At which pressure does the band gap of Al3InN4 (Pm-3m) come to 2.035 eV, within 0.010 eV? We answer this with calculations using LDA in VASP 6.6.1. The settings available for the runs were 0, 3, 6 and 9 GPa, and no others.

We start at 0 GPa, which gives 1.956 eV. Our first run used the outermost setting there is, and the value it gave is too low. That leaves just one side to explore, so we move on to 3 GPa, which yields 2.013 eV.

The direction was right, the step too small. At 9 GPa, further on, the result is 2.119 eV. The target lies between the results at 3 GPa and 9 GPa, so we try 6 GPa, which lies between them. It gives 2.067 eV. The search ends without a match. The target of 2.035 eV falls between the results for the neighbouring settings 3 GPa and 6 GPa, but both miss it by more than the tolerance. Of the two, 3 GPa comes closest with 2.013 eV, and a straight line between them meets the target at about 4.2 GPa.